We search for the strain along [010] under uniaxial stress that brings the minimum direct gap of CdPb5Te6 (C2/m) to 0.85 eV within 0.01 eV, using PBE in the unnamed plane-wave code. Runs are available at 0, +1.5, +3 and +4.5 % and at no other setting.

A first calculation at +1.5 % gives 0.91 eV. The value lies above the target. With only one run, the direction is unclear, so a second run at 0 % follows and gives 0.95 eV.

The wrong direction, then. A run on the other side, at +4.5 %, returns 0.86 eV. This falls inside the tolerance, and no further run is needed.